**Finding the biaxial strain in the (0001) plane that gives CsKHfF6 (P3m1) a chosen density**

For CsKHfF6 (P3m1), we look for the biaxial strain in the (0001) plane at which the density equals 4.642 g/cm³ within 0.010 g/cm³. Each run uses PBE in SIESTA. The calculations cover only the settings -2.4, -1.2, 0, +1.2 and +2.4 %.

The search opens with a run at -1.2 %. It yields 4.610 g/cm³. The value so far is too low. Since stretching a crystal usually lowers its density, the next run moves to -2.4 %, which gives 4.676 g/cm³. The search ends without a setting inside the tolerance. The results for -2.4 % and -1.2 %, which are adjacent, bracket the target 4.642 g/cm³. Of these, -1.2 % comes closest and gives 4.610 g/cm³. Interpolating linearly between them yields about -1.8 % for the target.